The task is to find which of 14 crystals of space group Cmm2 that contain oxygen has a minimum direct gap of 3.08 eV, within 0.05 eV. The minimum direct gap is calculated for one candidate at a time with r2SCAN in the unnamed plane-wave code.

The candidates and their formation energy, known from earlier calculations, are as follows.

| candidate | formation energy (eV/atom) |
|---|---|
| Mg2TaSb3O12 | -2.2418 |
| SiGeSn2O8 | -2.0284 |
| HfSiGe2O8 | -2.4526 |
| SiGe2SnO8 | -2.0248 |
| Mg2BiSb3O12 | -1.8073 |
| Zr2TiGeO8 | -3.0673 |
| Ti2Sn3O10 | -2.4227 |
| Zr2TiSiO8 | -3.2908 |
| Mg2Sb3AsO12 | -1.8730 |
| V2MoO8 | -2.2863 |
| Ta2MoO8 | -2.6909 |
| Ba3HfTi2O9 | -3.4895 |
| Ba3ZrTi2O9 | -3.4724 |
| Zr2HfTiO8 | -3.5919 |

Earlier results show that for crystals of space group Cmm2 that contain oxygen the minimum direct gap is mostly smaller when the formation energy is higher. The choice of candidates follows this trend. The first calculation, for Mg2Sb3AsO12, gives 1.85 eV. Since the value falls short of the target, the search moves to a lower formation energy and takes Zr2TiSiO8 (-3.2908 eV/atom). Its result is 2.60 eV. This is below the target, so a crystal with a lower formation energy is taken next: Zr2HfTiO8, with a formation energy of -3.5919 eV/atom. It gives 3.06 eV. The value is within the tolerance of the target, so this is the crystal that was looked for, and three runs were needed.